**A search through crystals that contain gallium for a given band gap**

Which of 11 crystals that contain gallium has a band gap of 1.48 eV, within 0.08 eV? To find out, the band gap is calculated with PBEsol0 in the unnamed plane-wave code, one candidate at a time. The geometry of each crystal came from an earlier relaxation with PBE, a method other than the one used for the values here.

The mean atomic mass of all candidates is already available and is shown below.

| candidate | structure | mean atomic mass (u) |
|---|---|---|
| ScGaInN3 | Imm2 | 45.3 |
| ScGaInN3 | C2/m | 45.3 |
| Al4GaAs4P | R3m | 50.8 |
| LaGa2BiO6 | P-3m1 | 58.3 |
| Ga3InN4 | Pm | 47.5 |
| Sc3AlGa2N6 | Cm | 32.1 |
| Ga3InP4 | Amm2 | 56.0 |
| Ga2SiGeO7 | Cm | 32.0 |
| Ga3InN4 | Amm2 | 47.5 |
| GaAs | zinc blende | 72.3 |
| ScGaInN3 | C2/c | 45.3 |

Past results for crystals that contain gallium suggest that a higher mean atomic mass mostly comes with a smaller band gap. The search leans on that tendency when picking candidates. For Ga3InN4 (Pm), the first crystal tried, the result is 2.61 eV. The value lies above the target. A higher mean atomic mass is needed, and Ga3InP4, with 56.0 u, gives 2.34 eV. Being too high, the result points towards a higher mean atomic mass, so GaAs is tried next. Its mean atomic mass is 72.3 u, and it yields 1.53 eV. This time the result is 1.53 eV, so GaAs meets the target after three runs.